Among 12 crystals of space group R3m that contain carbon, one is to be found whose elastic constant C11 equals 145 GPa within a tolerance of 8 GPa. The candidates are calculated one after another, with PET-OMAD-S in UPET 0.3.1.

The formation energy of each candidate is known from earlier calculations and is listed in the table below.

| candidate | formation energy (eV/atom) |
|---|---|
| TaNbC2 | -0.0139 |
| VGaGeC | 0.3462 |
| Ta3Nb2C5 | -0.0885 |
| NbVSiC | -0.5119 |
| SiGePbC | 0.5956 |
| TiNbSiC | -0.7023 |
| NbVC2 | 0.1157 |
| HfVCN | -1.1387 |
| NbGaGeC | 0.2850 |
| Ta3Al2Si2C3 | -0.3472 |
| TaGaGeC | 0.2851 |
| Si3GeSnC3 | 0.3407 |

The selection is guided by earlier results for crystals of space group R3m that contain carbon, in which a higher formation energy mostly accompanies a lower elastic constant C11. For TiNbSiC, taken first, the elastic constant C11 comes out as 269 GPa. Since the result exceeds the target, the next candidate should have a higher formation energy. TaNbC2 is chosen (-0.0139 eV/atom), and 316 GPa is obtained. The outcome for TaNbC2 moves away from the target, so the formation energy is seen to be an imperfect guide. The search is continued with the remaining candidates. As the result is too high, SiGePbC is taken next, its formation energy of 0.5956 eV/atom being higher. The calculation gives 143 GPa. This result is within the tolerance of the target, so the search among the crystals is complete.